Using PET-OMat-S in UPET 0.3.1, we search for the pressure at which the mean nearest-neighbour distance of YZn (CsCl type) equals 3.0310 Å to within 0.0050 Å. The calculations, however, can be carried out only at 0, 2, 4 and 6 GPa, so any answer has to come from among these settings.

We begin at 0 GPa, where the calculation yields 3.0995 Å. We know that pressure usually brings the atoms closer together. With the current value too high, this points us toward 2 GPa, and the run there gives 3.0646 Å. Fitting a straight line to the last two points, we expect the target at about 3.9 GPa, so the next run is at 4 GPa, the nearest available setting. It yields 3.0345 Å. This meets the target of 3.0310 Å within the tolerance, which brings the search to an end.